Using SevenNet 0.13.0 with SevenNet-l3i5, a series of runs is made to locate the biaxial strain in the (001) plane at which the mean nearest-neighbour distance of NiPt3Si2Ge2 (Pm) matches 2.4386 Å to within 0.0005 Å. Only the settings -4.5, -3, -1.5 and 0 % are available for these runs.

The search begins at 0 %, where the value is 2.4289 Å. The first run was made at one end of the range of settings, and its value came out too low. Only settings on one side of it therefore remain, so −3 % was run next, giving 2.4386 Å. With 2.4386 Å at −3 %, the target of 2.4386 Å is met. The search is complete after two runs.